For NbAl3 (I4/mmm), the mean nearest-neighbour distance is to be brought to 2.7001 Å within 0.0007 Å by choosing the strain along [001] under uniaxial stress. Runs use PBEsol in SIESTA. Calculations are limited to 0, +1.2, +2.4 and +3.6 %.

First run at 0 %: the result is 2.7054 Å. +1.2 % comes next and gives 2.7014 Å. The opening run, made at the end of the range, came out too high, which left only one direction to search. That moved towards the target without reaching it, so the next run goes further, to +3.6 %. It gives 2.6948 Å. The target lies between the results at +1.2 % and +3.6 %, so the next run is at +2.4 %. It gives 2.6979 Å. No available setting reaches 2.7001 Å within the tolerance. The target sits between the neighbouring settings +1.2 % and +2.4 %, and a straight line between their results meets it at about +1.6 %. The nearer of the two is +1.2 %, which gives 2.7014 Å.